The task is to find which of 14 crystals that contain sulfur has a band gap of 3.561 eV, within 0.100 eV. The band gap is calculated for one candidate at a time with HSE06 in VASP. Geometries were taken from a prior relaxation with LDA.

The mean atomic mass of each candidate is already known and is listed below.

| candidate | structure | mean atomic mass (u) |
|---|---|---|
| Mg4Se3S | R3m | 45.8 |
| Hg4Se3S | P-43m | 133.9 |
| Mg3Zn4CdS8 | Pm | 44.0 |
| Pb4Te2SeS | C2/m | 149.4 |
| Zn5Se2S3 | R3m | 58.1 |
| ZnHgTeS | P3m1 | 106.4 |
| Hg4SeS3 | P3m1 | 122.2 |
| Hg3TeS2 | P3m1 | 132.2 |
| Cd3HgTe3S | Imm2 | 119.1 |
| Na2H2SO | Pm | 16.0 |
| ZnCdHgS3 | Imm2 | 79.1 |
| Ga2CS | R3m | 45.9 |
| Al2CS | P3m1 | 24.5 |
| Mg5SeS4 | I4/mmm | 32.9 |

Earlier results show that for crystals that contain sulfur the band gap is mostly smaller when the mean atomic mass is higher. The choice of candidates follows this trend. The first calculation, for Mg3Zn4CdS8, gives 3.451 eV. The result is too low. The next candidate therefore has a lower mean atomic mass: Mg5SeS4, at 32.9 u, which gives 3.582 eV. This meets the target within the tolerance, and the crystal sought is thus identified.